For SiPbS3 (R3c) I wanted the strain along [0001] under uniaxial stress at which the volume per atom reaches 26.540 Å³, within 0.030 Å³. I searched for it with PBEsol calculations in GPAW 26.7.0. The available settings are -2, -1, 0, +1 and +2 %. No runs are possible between or beyond these values.

I began with a run at 0 % and got 26.692 Å³. The current value is too high. Stretching a crystal usually gives it more volume, so I chose -2 % as the next setting. It gave 26.378 Å³.

A straight line through the last two runs reaches the target at about -1.0 %. The nearest setting available is -1 %, and it gave 26.538 Å³. Since this lies within the tolerance, no further runs were needed. The search took three runs in total.

I collect all the runs from this section in the following table, in the order in which they were made.

```
strain (%),volume per atom (Å³)
0,26.692
-2,26.378
-1,26.538
```